The aim is to find the pressure at which the mean nearest-neighbour distance of AlTl3 (P-6m2) reaches 3.2074 Å, within 0.0030 Å. Calculations with PET-MAD-S 1.6 in UPET answer this. The available runs cover the settings 0, 0.5, 1 and 2 GPa. No other setting can be run.

The first run, at 2 GPa, gives 3.1554 Å. The last result was too low. The correction follows from the fact that pressure usually brings the atoms closer together. The next run was made at 1 GPa. This gave 3.1806 Å.

Drawing a straight line through the last two points places the target near -0.06 GPa. At 0 GPa, the nearest setting, the result is 3.2067 Å. With this result, the target of 3.2074 Å is met within the tolerance. The search is complete.